A band gap of 1.89 eV, to within 0.10 eV, is the aim of a search among 16 crystals of space group P3m1. Candidates are calculated one at a time with PBE0@PBE in GPAW. Relaxation of the structures had been carried out beforehand with r2SCAN.

For every candidate, the mean atomic mass is already available, as listed below.

| candidate | mean atomic mass (u) |
|---|---|
| Al5Ga3As8 | 58.97 |
| MgCdHgSe3 | 95.70 |
| MgCdHgS3 | 72.25 |
| Ga6As5P | 68.66 |
| WSi2GeO8 | 36.72 |
| MgBeSe2 | 47.81 |
| Mg3Zn2CdO6 | 34.34 |
| Ga6AsP5 | 54.01 |
| ZnHgS2 | 82.52 |
| MgZnSe2 | 61.91 |
| Cd2TeSe | 107.85 |
| MgCdHgTe3 | 120.02 |
| ZnCd2HgTe4 | 125.15 |
| SiC7 | 14.02 |
| Ga3AlAs4 | 66.98 |
| CdZnS2 | 60.48 |

For crystals of space group P3m1, a higher mean atomic mass has mostly been found together with a smaller band gap. The next candidate is chosen on this basis.

The search starts with MgBeSe2, giving 4.35 eV. This is too high, so a crystal with a higher mean atomic mass is taken next: ZnCd2HgTe4, with 125.15 u. It gives 1.72 eV. The last two results, joined by a straight line, suggest a mean atomic mass of about 120.15 u. Among those left, MgCdHgTe3 (120.02 u) is closest, and it gives 1.65 eV. With MgCdHgTe3, the search moves away from the target despite the rule of thumb, indicating that the mean atomic mass is not all that counts. Further candidates are considered. As the value is too low, Cd2TeSe is calculated next, its mean atomic mass being lower at 107.85 u. The result is 1.54 eV. Contrary to the rule of thumb, Cd2TeSe gives a value further from the target, which shows that the mean atomic mass is not the only factor. The search goes on. As the value is too low, MgCdHgSe3 is calculated next, its mean atomic mass being lower at 95.70 u. The result is 1.74 eV. With a straight line through the last two results, the target is placed at a mean atomic mass of about 86.59 u. Of the candidates left, ZnHgS2 is nearest, at 82.52 u, and the result is 1.91 eV. The target is met by this crystal, so no further candidates are examined.